Search among aluminium-doped crystals that contain nitrogen for a target change in volume per atom

Starting from 14 aluminium-doped crystals that contain nitrogen, candidates were calculated one by one with r2SCAN in VASP 6.6.1 to find one with a change in volume per atom of -2.29 %, within 0.10 %.

Values of the distance to the site's neighbours were available from earlier calculations for all candidates. They are collected in the table below.

```json
[
  {"candidate": "Y2ScInN4", "crystal structure": "R3m", "defect": "Al-doped, cell of 32 atoms", "mean distance to neighbours (Å)": 2.2269},
  {"candidate": "TiN", "crystal structure": "rock salt", "defect": "Al-doped, cell of 32 atoms", "mean distance to neighbours (Å)": 2.0446},
  {"candidate": "Si2GeN4", "crystal structure": "Pm", "defect": "Al-doped, cell of 28 atoms", "mean distance to neighbours (Å)": 1.8136},
  {"candidate": "Zn4Si3GeN8", "crystal structure": "P-4", "defect": "Al-doped, cell of 32 atoms", "mean distance to neighbours (Å)": 1.9213},
  {"candidate": "SiGe5N8", "crystal structure": "Pm", "defect": "Al-doped, cell of 28 atoms", "mean distance to neighbours (Å)": 1.8532},
  {"candidate": "Sc5InN6", "crystal structure": "P2/m", "defect": "Al-doped, cell of 24 atoms", "mean distance to neighbours (Å)": 2.1739},
  {"candidate": "Sc3InN4", "crystal structure": "C2/m", "defect": "Al-doped, cell of 32 atoms", "mean distance to neighbours (Å)": 2.1654},
  {"candidate": "ScTiN2", "crystal structure": "P4/mmm", "defect": "Al-doped, cell of 32 atoms", "mean distance to neighbours (Å)": 2.0800},
  {"candidate": "Si5GeN8", "crystal structure": "Cc", "defect": "Al-doped, cell of 28 atoms", "mean distance to neighbours (Å)": 1.8289},
  {"candidate": "SiGe2Sn3N8", "crystal structure": "Imm2", "defect": "Al-doped, cell of 28 atoms", "mean distance to neighbours (Å)": 2.0605},
  {"candidate": "Ge3Sn3N8", "crystal structure": "R-3m", "defect": "Al-doped, cell of 28 atoms", "mean distance to neighbours (Å)": 2.0421},
  {"candidate": "Sc4InN5", "crystal structure": "I4/m", "defect": "Al-doped, cell of 40 atoms", "mean distance to neighbours (Å)": 2.1763},
  {"candidate": "HfGe5N8", "crystal structure": "I-4", "defect": "Al-doped, cell of 28 atoms", "mean distance to neighbours (Å)": 1.9087},
  {"candidate": "ScN", "crystal structure": "zinc blende", "defect": "Al-doped, cell of 32 atoms", "mean distance to neighbours (Å)": 1.9463}
]
```

For aluminium-doped crystals that contain nitrogen, earlier results indicated that the change in volume per atom is mostly smaller where the distance to the site's neighbours is larger. This was used to pick candidates.

The first candidate was Al-doped ScTiN2, with a change in volume per atom of -1.79 %. To bring the value down, a larger distance to the site's neighbours was needed. Al-doped Sc3InN4, with a distance to the site's neighbours of 2.1654 Å, came next and gave -2.25 %. With this, the crystal matching -2.29 % had been found, after two runs.